Which of 9 crystals of two elements has an effective hole mass of 0.165 mₑ, within 0.020 mₑ? The effective hole mass is calculated with PBE in VASP 6.6.1, one candidate at a time. The table lists the band gap of each candidate from earlier calculations.

| candidate | structure | band gap (eV) |
|---|---|---|
| Si5Ge | Cmc2_1 | 0.439 |
| Si5Sn3 | C2/c | 0.485 |
| Si9Ge5 | R3m | 0.477 |
| Li2Se | antifluorite | 2.973 |
| Si5Ge7 | P3m1 | 0.514 |
| Si7Ge | I-42m | 0.516 |
| Li2S | antifluorite | 3.399 |
| MgSe | rock salt | 1.754 |
| RbO | Immm | 1.782 |

Earlier results for crystals of two elements show that those with a larger band gap mostly have a larger effective hole mass. This trend guided the choice of candidates.

The search starts with Si7Ge, which gives 0.204 mₑ. Too high, so the search moves to a smaller band gap. Si9Ge5, with 0.477 eV, gives 0.150 mₑ. Si9Ge5 meets the target with 0.150 mₑ, after two runs.